Finding the biaxial strain in the (0001) plane that gives WMo3SeS7 (P3m1) a chosen density

The task is to find the biaxial strain in the (0001) plane at which WMo3SeS7 (P3m1) has a density of 5.89 g/cm³, to within 0.02 g/cm³. The calculations use PBE+D3(BJ) in the unnamed plane-wave code. Only the following settings are available for runs: -1, 0, +1 and +2 %.

The run at 0 % comes first and gives 6.09 g/cm³. Here stretching a crystal usually lowers its density. With the value so far too high, that places the next run at +1 %, and the result there is 5.99 g/cm³. If the value changes linearly, the target lies at about +2.0 %. So we take +2 %, the nearest setting, and find 5.89 g/cm³. Since this is within the tolerance, the search is finished after three runs.

The runs discussed so far are summarised below, in the sequence in which they were performed.

| strain (%) | density (g/cm³) |
|---|---|
| 0 | 6.09 |
| 1 | 5.99 |
| 2 | 5.89 |